For CoSbS (Pmn2_1), the pressure is sought that brings the lattice parameter c to 5.711 Å, within 0.004 Å, using PBEsol calculations in CP2K 2026.2. The accessible settings are limited to 0, 2.5, 5 and 7.5 GPa.

Run one, at 0 GPa: 5.800 Å. So far the result is too high. Because pressure usually shortens the lattice parameters, the search moves to 2.5 GPa. The result there is 5.768 Å.

The linear estimate from the last two runs is about 7.0 GPa. The closest setting available is 7.5 GPa, which gives 5.712 Å. This meets the target: at 7.5 GPa, the value is 5.712 Å, after three runs.